**Finding the share of S replaced by O that gives CrSBr (single layer) the wanted lattice parameter a**

At which share of S replaced by O does the lattice parameter a of CrSBr (single layer) reach 3.417 Å, within 0.010 Å? We answer this with PBEsol calculations in VASP 6.6.1. Only 0, 25, 50, 75 and 100 % are available as settings for the runs.

At 50 %, the first calculation yields 3.344 Å. The value is too low. With only one run we cannot tell the direction, so a second run at 75 % follows and gives 3.303 Å.

A straight line through the last two points meets the target at roughly 5 %. At 0 %, the nearest setting, we get 3.484 Å. A straight line through the last two runs reaches the target at about 28 %. The nearest available setting is 25 %, which gives 3.415 Å. With this result inside the tolerance, the search is complete.

All runs from this page appear in the following table in the order in which they were made.

| share replaced (%) | a (Å) |
|---|---|
| 50 | 3.344 |
| 75 | 3.303 |
| 0 | 3.484 |
| 25 | 3.415 |